## Finding the biaxial strain in the (0001) plane at which Tl3Br2Cl (P-6m2) reaches a target minimum direct gap

At which biaxial strain in the (0001) plane the minimum direct gap of Tl3Br2Cl (P-6m2) comes to 2.07 eV, within 0.01 eV, is settled here by calculations with PBE in VASP. Within this work, runs are possible at -2.4, -1.2, 0, +1.2 and +2.4 % and at no other settings.

The first run, at 0 %, gives 2.13 eV. This is too high, and a single run does not show which way to go, so a second run is made at +1.2 %. It gives 2.10 eV. A straight line through the last two runs reaches the target at about +2.4 %. The nearest available setting is +2.4 %, and it gives 2.08 eV. Here the tolerance is met, and the search stops after three runs in total.